Biaxial strain in the (010) plane as a control on the density of AlGaAsP (Pmm2)

Using PET-OMAD-S in UPET 0.3.1, we look for the biaxial strain in the (010) plane that brings the density of AlGaAsP (Pmm2) to 3.846 g/cm³, within 0.010 g/cm³. We treat the settings as a discrete list: -2.4, -1.2, 0, +1.2 and +2.4 %. A run at any value outside this list is not possible.

Our first setting is 0 %. It gives 3.914 g/cm³. So far the result is too high. We know that stretching a crystal usually lowers its density. This points us to +2.4 %, and the run there gives 3.784 g/cm³. A straight line through the last two runs reaches the target at about +1.3 %. The nearest available setting is +1.2 %, which gives 3.850 g/cm³. This is within the tolerance, so the search stops here.